There are 12 candidates, all crystals of space group P-3m1. The goal is a mean nearest-neighbour distance of 2.333 Å, with a tolerance of 0.050 Å. Calculations use PET-OMAD-S in UPET, one crystal at a time.

The mean atomic mass of all candidates is already at hand:

```
candidate   mean atomic mass (u)
Sn2C                        83.1
Cs2BrCl                     95.3
TiNbAlC                     44.9
Al3NiRu2                    57.0
Sn6SeS5                     79.3
CaLa2Zr                    102.3
WMoN2                       77.0
ZrMo3C2N2                   53.9
AlIn2P3                     58.3
Cd2PbSe2S                  103.7
LiCu2AgTe2                  82.9
Sc4Mn7Al                    49.3
```

Earlier results cover crystals of space group P-3m1. In these, the mean nearest-neighbour distance is mostly larger where the mean atomic mass is higher. The search uses this as a guide.

1. Candidate one is Sc4Mn7Al. Result: 2.526 Å.
2. Too high. TiNbAlC, with a lower mean atomic mass of 44.9 u, comes next. It yields 2.314 Å.

This crystal fits the requirement. No further candidates are needed.